## Matching a required minimum direct gap within crystals of three elements

The aim is to find which of 12 crystals of three elements has a minimum direct gap of 0.52 eV, to within 0.10 eV. The minimum direct gap is calculated for one candidate at a time with PBEsol in Quantum ESPRESSO.

Each candidate's formation energy is already known from earlier work and is given in the table below.

| candidate | formation energy (eV/atom) |
|---|---|
| LiYTe2 (R-3m) | -1.31 |
| Mg3AsP (Pmm2) | -0.55 |
| Y3In2N5 (R-3m) | -1.08 |
| Zn2CdS3 (P3m1) | -0.73 |
| Sc3In5N8 (Cmm2) | -0.67 |
| ZrHfO4 (Pmmn) | -3.57 |
| Li3VO4 (Pmn2_1) | -2.42 |
| Hg2P3Cl (C2/c) | -0.24 |
| LiTeH (Pmc2_1) | -0.39 |
| Si3SnC4 (P3m1) | 0.11 |
| YAlO3 (Imma) | -3.42 |
| ZnPb4Se5 (I-4m2) | -0.31 |

In earlier results for crystals of three elements, those with a higher formation energy have mostly had a smaller minimum direct gap. This trend, which holds for crystals of three elements, is used to guide the choice.

1. The search starts with Sc3In5N8, which gives 0.92 eV.
2. Since this lies above the target, the next candidate is ZnPb4Se5, with a higher formation energy of -0.31 eV/atom. It gives 0.52 eV.

With this result the crystal sought has been found, and the search ends.